Using VASP with rev-vdW-DF2, the volume per atom is calculated for one candidate at a time, to find which of 10 crystals of space group P4mm has a value of 20.15 Å³, within 0.40 Å³. The table below lists the known mean atomic mass for each of the candidates.

\begin{tabular}{lr}
\hline
candidate & mean atomic mass (u) \\
\hline
SrSnBr2O2 & 66.36 \\
BiFeO3 & 62.56 \\
Sn5PbO6 & 74.73 \\
CaZnSnO3 & 45.36 \\
Cr2SnPbO6 & 52.59 \\
Mn2TeSe & 79.11 \\
GeSnS2 & 63.86 \\
Zn2GePbO4 & 59.32 \\
Ni2AsCl & 56.94 \\
ZnCdSe2 & 83.93 \\
\hline
\end{tabular}

The choice of candidates was guided by a trend seen in earlier results for crystals of space group P4mm: those with a higher mean atomic mass mostly have a larger volume per atom.

1. CaZnSnO3 is calculated first, with a result of 15.61 Å³.
2. The value is too low. The next choice is therefore Zn2GePbO4, which has a higher mean atomic mass of 59.32 u, and its result is 16.06 Å³.
3. Since the result is below the target, a crystal with a higher mean atomic mass is chosen next. This is Sn5PbO6, whose mean atomic mass is 74.73 u, and it gives 18.37 Å³.
4. The result lies below the target, so Mn2TeSe is tried next, as its mean atomic mass is higher (79.11 u). It gives 20.07 Å³.

This is within the tolerance of the target, so this crystal is the one that was looked for.